The task is to find the biaxial strain in the (110) plane at which CsKAgBiBr6 (F-43m) has a minimum direct gap of 2.150 eV, to within 0.005 eV. The calculations use PBEsol in SIESTA 5.4.2. Only the following settings are available for runs: 0, +0.75, +1.5 and +2.25 %.

Starting at 0 %, we find 2.252 eV. The result at the extreme setting exceeds the target, which leaves settings on a single side. Of these, +1.5 % is the next to run, and it returns 2.202 eV. The last step went the right way but not far enough, so we go further, to +2.25 %. This gives 2.148 eV. This result is close enough to the target of 2.150 eV, and we stop here after three runs. An interpolation between the runs places the exact value of 2.150 eV at about +2.222 %.